At which pressure does the lattice parameter a of FeRuSb2O6 (C2/m) come to 5.7729 Å, within 0.0100 Å? Calculations with PBE in VASP answer this. Runs are available only at the following settings: 0, 5, 10 and 20 GPa.

The first calculation is done at 0 GPa and comes out at 5.9105 Å. The value so far is too high. Since pressure usually shortens the lattice parameters, the next setting to try is 10 GPa, and it gives 5.7721 Å. The result lies within the tolerance, and the search is finished. An interpolation between the runs puts the point of exactly 5.7729 Å at about 9.94 GPa.